Calculations with PET-MAD-S 1.6 in UPET 0.3.1 determine at which biaxial strain in the (0001) plane the strain normal to the plane of LiAsF6 (R-3) reaches −0.82 % within 0.08 %. Runs exist for -1.6, -0.8, +0.8 and +1.6 % and for no other setting.

A first run at −0.8 % gives 0.41 %. The result is too high. It is known that a crystal that is stretched in a plane usually gets thinner across it, which points to +1.6 %. The run at +1.6 % gives −0.85 %. The result matches the target of −0.82 % within tolerance, and no further runs are needed. Interpolation between the runs places exactly −0.82 % at about +1.543 %.